Among 9 crystals that contain cadmium, I wanted one with a minimum direct gap of 2.086 eV, to within 0.030 eV. The minimum direct gap was calculated with LMBJ in VASP for one candidate at a time. The crystal structures were relaxed with r2SCAN before these calculations. I had the mean atomic mass for every candidate beforehand. Here it is:

| candidate | structure | mean atomic mass (u) |
|---|---|---|
| SrCd2O3 | Immm | 60.1 |
| ZnCd3Te4 | P3m1 | 114.1 |
| ZnCd3Se4 | P3m1 | 89.8 |
| CdO | wurtzite | 64.2 |
| CdCu2GeTe4 | I-42m | 102.8 |
| MgCd3O4 | P-4m2 | 53.2 |
| CdSe | wurtzite | 95.7 |
| ZnCd3S4 | P3m1 | 66.4 |
| Zn3CdO4 | R-3m | 46.6 |

Among crystals that contain cadmium, a higher mean atomic mass has mostly gone with a smaller minimum direct gap in earlier results, so I let that guide which candidate to try.

I began with CdO and got 1.768 eV. Since the result is below the target, I picked MgCd3O4, with a lower mean atomic mass of 53.2 u. Its result is 2.092 eV. The result for MgCd3O4 is 2.092 eV, close enough to 2.086 eV. Done after two runs.